### Exercise: finding a wanted maximum zone-centre phonon frequency without LO shift among crystals of four elements

The task is to find, among 15 crystals of four elements, a crystal with a maximum zone-centre phonon frequency without LO shift of 283.0 cm⁻¹, within 30.0 cm⁻¹. The maximum zone-centre phonon frequency without LO shift is computed for one candidate after another, using PBE+D3(BJ) in SIESTA.

For each candidate, the bulk modulus is known from earlier work. We list them here.

```
candidate    structure  bulk modulus (GPa)
KSr2AsCl2        P-6m2                28.8
KAgSiF6          F-43m                48.0
MgHg3Te2S2        P3m1                49.3
KPb2PCl2         P-6m2                34.2
Ga4SbAsP2        P-42m                66.4
MgZn3Te2S2        P3m1                54.1
K2MgH2F2        I4/mmm                35.0
AlGa3In2Sb6       P3m1                46.9
AlGa2In2Sb5       Imm2                45.8
KSr2AsBr2        P-6m2                26.9
ZnCdHgSe3         P3m1                52.6
In4SbAsP2        P-42m                53.6
CdHgTeSe          P3m1                46.2
ZnAl2SnO6        P-3m1               111.1
Ba2LaSbO6         C2/m               116.7
```

Earlier results give us a guide for crystals of four elements. The bulk modulus and the maximum zone-centre phonon frequency without LO shift mostly rise together in them. So a higher bulk modulus points to a higher maximum zone-centre phonon frequency without LO shift.

First we take ZnAl2SnO6. Its maximum zone-centre phonon frequency without LO shift is 841.2 cm⁻¹. Too high. Next comes MgZn3Te2S2, with a lower bulk modulus of 54.1 GPa. It yields 353.8 cm⁻¹. We draw a straight line through the last two results. It reaches the target near a bulk modulus of 45.8 GPa. The closest candidate left is AlGa2In2Sb5 (45.8 GPa), which gives 310.8 cm⁻¹. The value matches the target within the tolerance. This crystal is the one sought, found after three runs.